revPBE calculations in GPAW are used to find the biaxial strain in the (0001) plane at which MgZnO2 (R-3m) has a density of 5.11 g/cm³, to within 0.01 g/cm³. Runs are limited to -2.4, -1.6, -0.8 and 0 %.

First run at −2.4 %: 5.18 g/cm³. The value so far is too high. Since stretching a crystal usually lowers its density, the next setting is −0.8 %, which gives 5.06 g/cm³.

From a linear estimate, the target lies at about −1.47 %. Running the nearest setting, −1.6 %: 5.12 g/cm³. This is within the tolerance, so the search ends.